To identify which of 8 crystals that contain molybdenum has a longitudinal speed of sound of 8.90 km/s, within 0.10 km/s, candidates are calculated singly with PBEsol in SIESTA.

For each candidate, the volume per atom from previous calculations is given in the table below.

```
candidate         volume per atom (Å³)
MoO3 (Cmcm)                       14.1
ZrMoN2 (P4/mmm)                   10.9
HfMoN2 (P-3m1)                    10.7
TiNb2MoN4 (P3m1)                  10.2
NbMo (CsCl type)                  16.4
TaMo (Cmmm)                       16.4
TiMoN2 (P-6m2)                     9.7
Hf3MoC4 (Pm-3m)                   11.7
```

Earlier results for crystals that contain molybdenum show that a larger volume per atom mostly comes with a lower longitudinal speed of sound. This trend guides the choice of candidates.

The search starts with TaMo, which gives 5.09 km/s. With the result too low, the search turns to a smaller volume per atom. TiMoN2, with 9.7 Å³, gives 9.27 km/s. The linear estimate from the last two results is a volume per atom of about 10.3 Å³. TiNb2MoN4, with 10.2 Å³, is the nearest remaining candidate. Its result is 8.88 km/s. This lies inside the tolerance, which identifies this crystal as the one sought.